Using PBEsol in the unnamed code, we calculate the maximum zone-centre phonon frequency without LO shift of 11 crystals of 5 elements one at a time until we find one at 1275.5 cm⁻¹, within 40.0 cm⁻¹.

To guide the choice, the table gives the mean atomic mass of every candidate, which we already have.

| candidate | structure | mean atomic mass (u) |
|---|---|---|
| ZrTaNbVC4 | R3m | 58.0 |
| Al2GaInBAs5 | R3m | 62.4 |
| Ba2SrCaAg4Bi4 | C2/m | 139.1 |
| BaCaInRuO6 | F-43m | 48.9 |
| ZrTiGePbO6 | Pmm2 | 51.5 |
| BaInBO3F2 | P-62c | 43.6 |
| CdAg2GeSe2S2 | Fmm2 | 77.9 |
| CaCu2SnSe3S | Cm | 69.4 |
| ZnCuAgGeS4 | I-4 | 54.7 |
| Na2H6SeSO10 | P1 | 16.2 |
| AlGaCu2SeS3 | P1 | 49.9 |

Within crystals of 5 elements, earlier results link a higher mean atomic mass to a lower maximum zone-centre phonon frequency without LO shift in most cases. This relation shapes the choice of candidates.

We started with Ba2SrCaAg4Bi4, which gives 157.4 cm⁻¹. This falls short of the target. A candidate with a lower mean atomic mass is needed, and CdAg2GeSe2S2, with a mean atomic mass of 77.9 u, gives 338.9 cm⁻¹. Since the value is too low, we picked BaInBO3F2, which has a lower mean atomic mass of 43.6 u. The result is 1263.7 cm⁻¹. This is within the tolerance, so this crystal is the one sought.